Searching crystals of three elements for a target minimum direct gap

The goal is a minimum direct gap of 8.050 eV, within 0.100 eV, among 10 crystals of three elements. We calculate candidates one by one with mBJ in VASP. All structures come from a prior relaxation with PBE. Below, each candidate comes with its known mean atomic mass.

\begin{tabular}{lr}
\hline
candidate & mean atomic mass (u) \\
\hline
Ag3BS3 (R-3c) & 61.51 \\
ZnCd2Te3 (Cm) & 112.17 \\
Mg3P2O8 (P2\_1/c) & 20.22 \\
LiGaO2 (Cmmm) & 27.17 \\
ZrTi3O8 (Cmmm) & 30.23 \\
Si2SnSe6 (C2) & 72.08 \\
Ga3InN4 (Cm) & 47.50 \\
AlGa2P3 (P3m1) & 43.23 \\
Zn3HgS4 (P3m1) & 65.62 \\
ScSbO4 (Cmmm) & 38.45 \\
\hline
\end{tabular}

Earlier results for crystals of three elements show that those with a higher mean atomic mass mostly have a smaller minimum direct gap. We use this to guide the choice.

1. The first candidate is LiGaO2, and its minimum direct gap comes out as 5.008 eV.
2. This is too low, so we move to a crystal with a lower mean atomic mass: Mg3P2O8, with 20.22 u. It gives 8.102 eV.

This crystal meets the target of 8.050 eV, so the search ends after two runs.